Using PBEsol in GPAW 26.7.0, we search for the thickness of a film with (110) faces at which the electron affinity of CsCl (CsCl type) equals 0.965 eV, give or take 0.005 eV. Since calculations could be done at 5.7, 11.5, 17.2 and 23 Å only, the question must be answered among these values.

At 23 Å, the starting point, the result is 0.919 eV. Starting from the end of the range gave a value that was too low. That leaves settings on one side only. With 17.2 Å the result is 0.934 eV. We are closer but not there yet. Going further, to 11.5 Å, yields 0.966 eV. Since this is within the tolerance of the target value, the search is complete after three runs.

Here, in the order they were made, are all the runs discussed above.

| thickness (Å) | electron affinity (eV) |
|---|---|
| 23 | 0.919 |
| 17.2 | 0.934 |
| 11.5 | 0.966 |